The question here is which of 10 crystals that contain indium has a Fermi velocity of 9.631 ×10⁵ m/s, within 0.300 ×10⁵ m/s. The Fermi velocity is calculated with AM05 in SIESTA, one candidate at a time. Before these calculations, all structures were relaxed with PBEsol.

Below we list the mean atomic mass of all candidates, which is already known.

```
candidate  structure  mean atomic mass (u)
ZnInNiBi        P3m1                   112
AlInBiP          R3m                    95
In2AsN          P3m1                    80
InAgBi          Imm2                   144
MnInNiRh        Pmmm                    83
In2CuAu        P-3m1                   123
GaInAsN         Pmm2                    68
MnInNi2      Heusler                    72
InAg         WC type                   111
InFeAgPd       F-43m                    96
```

For crystals that contain indium, a higher mean atomic mass mostly goes with a higher Fermi velocity, as earlier results show. We use this to choose among the candidates.

The search opens with GaInAsN, whose Fermi velocity is 5.258 ×10⁵ m/s. This is too low, so we turn to a crystal with a higher mean atomic mass: InFeAgPd, with 96 u. It gives 3.725 ×10⁵ m/s. With InFeAgPd the result moved away from the target, so the mean atomic mass does not account for everything. Since the result is too low, we move to InAgBi, whose mean atomic mass of 144 u is higher. Its result is 9.467 ×10⁵ m/s. This is the crystal we wanted, and the search ended after three runs.